## Selection among crystals that contain silicon of a crystal with a prescribed density

The aim is to identify, among 16 crystals that contain silicon, one with a density of 4.30 g/cm³ within 0.30 g/cm³. The candidates are calculated one after the other with WC in ABINIT. Values of the mean atomic mass, known beforehand for every candidate, are collected in the following table.

```
candidate    structure  mean atomic mass (u)
WSi2            P6/mmm                    80
Si5Ge             P3m1                    36
SiGe       zinc blende                    50
WSi2            P6_222                    80
SiGeO4            Cmmm                    27
Si5Sn            I-4m2                    43
Si5Ge            I-4m2                    36
SiO2            P3_121                    20
SiO2             Fd-3m                    20
SiSn3            P-4m2                    96
WSi2            I4/mmm                    80
NbSiC2          P6_3mc                    36
SiO2            P6_222                    20
SiO2            C222_1                    20
YSi2            P6/mmm                    48
SiSn       zinc blende                    73
```

Earlier results for crystals that contain silicon show that those with a higher mean atomic mass mostly have a higher density. This is used to guide the choice of candidates.

The first candidate is Si5Sn, for which a density of 3.24 g/cm³ is obtained. The value is too low. The next candidate is therefore SiGe, whose mean atomic mass is higher, at 50 u, and for which 3.93 g/cm³ is obtained. To raise the result, a crystal with a higher mean atomic mass is required, and SiSn, with 73 u, is selected. It gives 4.52 g/cm³. This crystal is therefore the one that was sought, and the search ends.